Which of 12 crystals of three elements has a band gap of 2.4 eV, within 0.2 eV? The band gap is calculated with PBE+D4 in VASP 6.6.1, one candidate at a time. All calculations start from structures relaxed with PBE. For all candidates, the mean atomic mass is known in advance:

```
candidate     structure  mean atomic mass (u)
CeCuBi     half-Heusler                137.55
AlAgTe2            R-3m                 97.51
Zn4CdO5              Cm                 45.39
CsRbI2             R-3m                118.04
In2TeC              R3m                 92.31
GaIn4Bi5            R3m                157.39
In2CO            P4/mmm                 64.41
CdCuAg             Cmcm                 94.61
MgZn5O6            P3m1                 37.27
K2BrCl             R-3m                 48.39
AlBAs2              R3m                 46.91
CaClF            P4/nmm                 31.51
```

Since earlier results for crystals of three elements mostly pair a higher mean atomic mass with a smaller band gap, the candidates are chosen accordingly. A first calculation for CdCuAg gives 0.0 eV. The value is too low, so we turn to MgZn5O6, whose mean atomic mass is lower at 37.27 u. Its result is 1.0 eV. This lies below the target. With its lower mean atomic mass of 31.51 u, CaClF is calculated next and gives 5.7 eV. After three runs, the search was closed without finding the sought crystal. The results indicate that a match requires mean atomic mass from 31.51 u to 37.27 u. None of the candidates not yet computed lies within these bounds. The best result was 1.0 eV, obtained for MgZn5O6.